Isotropic strain and the minimum direct gap of Li2Se (antifluorite)

For Li2Se (antifluorite), the isotropic strain is sought that gives a minimum direct gap of 3.78 eV to within 0.03 eV. Each setting is evaluated with PBEsol in the unnamed code. Runs can be carried out at -3, -0.5, 0 and +1.5 %, and at no other settings.

Starting at 0 %, the calculation returns 3.37 eV. Too low a value after one run leaves the direction open, so -0.5 % is tried next and gives 3.43 eV. The last two runs, joined by a straight line, point to roughly -3.42 %. Since -3 % is the nearest setting available, it is calculated next and gives 3.77 eV. This lies within the tolerance, and the search ends.